The task is to pick out, from 15 films with (100) faces that contain phosphorus, one that has an electron affinity of 4.863 eV within 0.090 eV. We calculate the electron affinity for a single candidate at a time with r2SCAN, run in VASP 6.6.1. Before these calculations, the crystal structures had already been relaxed with a different method, PBE. We can draw on earlier calculations here, since they give the band gap of every candidate. The table that follows summarizes them.

```
candidate        crystal structure    film  band gap (eV)
Al4GaP5(100)                 I-4m2   5.8 Å           0.69
BaZnPF(100)                 P4/nmm   8.3 Å           1.51
Al5As4P(100)                  Imm2   8.0 Å           1.58
GaIn4As3P2(100)               Imm2   8.5 Å           1.20
LiBeP(100)                  P4/nmm   9.0 Å           1.66
In5As4P(100)                 I-4m2   6.5 Å           0.78
Ga5Sb2As2P(100)               Imm2   4.2 Å           1.56
Li3PS4(100)                  I-42m  14.0 Å           2.32
Ga5As2P3(100)                I-4m2   5.9 Å           0.58
AuPS4(100)                     I-4   9.8 Å           0.81
Ga2In3P5(100)                I-4m2   8.2 Å           1.52
In3SbAsP(100)                 Imm2  11.1 Å           0.70
BaFe2P2O8(100)                 P-1   8.1 Å           0.69
AlIn2AsP2(100)                Imm2   4.2 Å           2.20
Al2InP3(100)                Cmc2_1  17.9 Å           2.02
```

Earlier results for films with (100) faces that contain phosphorus show that those with a larger band gap mostly have a smaller electron affinity, and we can use this to guide our choice.

1. We begin with Ga2In3P5(100), whose electron affinity comes out as 3.909 eV.
2. Since the result is too low, the next candidate should have a smaller band gap. In5As4P(100), at 0.78 eV, gives 4.394 eV.
3. That falls short of the target, so we move to a smaller band gap and calculate Ga5As2P3(100) (0.58 eV). The result is 4.834 eV.

This crystal therefore meets the target of 4.863 eV within the tolerance, and the search stops after three runs.